Task: determine the biaxial strain in the (0001) plane for which the mean nearest-neighbour distance of GaBP2 (P3m1) equals 2.0619 Å to within 0.0010 Å, using MACE-MPA-0+D3(BJ) calculations in MACE 0.3.16. We may carry out runs at 0, +1, +2 and +3 % and at no intermediate or additional settings.

We start at +1 % and obtain 2.0684 Å. The current result is too high. Given that stretching a crystal usually moves its atoms apart, 0 % is the sensible next choice, and it yields 2.0619 Å. This falls within the tolerance, which ends the search.